# Search of crystals of the CsCl type for a wanted maximum atomic spin moment

The question is which of 10 crystals of the CsCl type has a maximum atomic spin moment of 0.93 μB, within 0.10 μB. The maximum atomic spin moment is calculated with AM05 in Quantum ESPRESSO 7.5, one candidate at a time. Earlier calculations give the mean nearest-neighbour distance of every candidate, listed below.

| candidate | mean nearest-neighbour distance (Å) |
|---|---|
| MnZn | 2.54 |
| FeCo | 2.42 |
| MnAu | 2.71 |
| AlFe | 2.46 |
| MnPd | 2.65 |
| TiCo | 2.54 |
| MnHg | 2.80 |
| VFe | 2.45 |
| FeRh | 2.57 |
| CoPt | 2.57 |

The choice is guided by a trend seen in earlier results for crystals of the CsCl type: a larger mean nearest-neighbour distance mostly goes with a larger maximum atomic spin moment. A first run on CoPt yields 1.97 μB. Since the result is above the target, I picked VFe, with a smaller mean nearest-neighbour distance of 2.45 Å, and got 0.87 μB. With that, the search is over, since this crystal meets the target within tolerance.